### Finding the pressure that gives MoPbO3 (cubic perovskite) a chosen density

For MoPbO3 (cubic perovskite), the question is which pressure brings the density to 9.20 g/cm³ within 0.02 g/cm³. Calculations with PBE in Quantum ESPRESSO were used to find out. For this part of the report, the only settings that could be modelled were 0, 2, 4 and 6 GPa.

At 2 GPa, the first calculation gives 9.08 g/cm³. It is known that pressure raises the density. As the result up to this point was too low, this pointed towards 4 GPa, which gave 9.17 g/cm³. The change was in the right direction but too small, so a run was made further along at 6 GPa, giving 9.25 g/cm³. No setting gave a result within the tolerance. The target of 9.20 g/cm³ lies between the results for 4 GPa and 6 GPa, which are neighbouring settings, but neither is close enough. The nearer of the two is 4 GPa, with 9.17 g/cm³, and a straight line between the two results reaches the target at about 4.7 GPa.